**Finding the strain along [100] under uniaxial stress that gives Zr2HfTiO8 (Pm) a target effective hole mass**

The task is to find the strain along [100] under uniaxial stress at which Zr2HfTiO8 (Pm) has an effective hole mass of 2.68 mₑ, within 0.01 mₑ. Calculations with PBEsol in Quantum ESPRESSO provide the answer. Only the settings 0, +1.2, +2.4 and +3.6 % are available for runs.

You start at 0 % and obtain 2.81 mₑ. The first value is too high, and the setting behind it already lies at the edge of the range. The remaining candidates all lie on one side, and +1.2 % comes next. It yields 2.74 mₑ. A straight line through the two latest points meets the target at roughly +2.2 %. At +2.4 %, the nearest setting, the result is 2.68 mₑ. With this result the search is complete.